**The volume per atom at which Ga (Pm-3m) reaches the wanted pressure**

To find the volume per atom that gives Ga (Pm-3m) a pressure of -3.6 GPa (within 0.5 GPa), I ran VASP 6.6.1 with RPBE at several settings. We can only run it at 18.55, 19.393, 20.046, 20.236 and 23.609 Å³.

At 18.55 Å³, the result was 6.9 GPa. The value is too high. From physics, a smaller volume means a higher pressure. So the next run uses 20.046 Å³. The result is 2.0 GPa.

A straight line through the last two runs reaches the target at about 21.76 Å³. The nearest available setting is 20.236 Å³. It gave 1.6 GPa. A linear estimate from the last two runs puts the target near 22.71 Å³. I used 23.609 Å³, the closest setting available. The result was -3.3 GPa. This lies within the tolerance of the target. The search took four runs.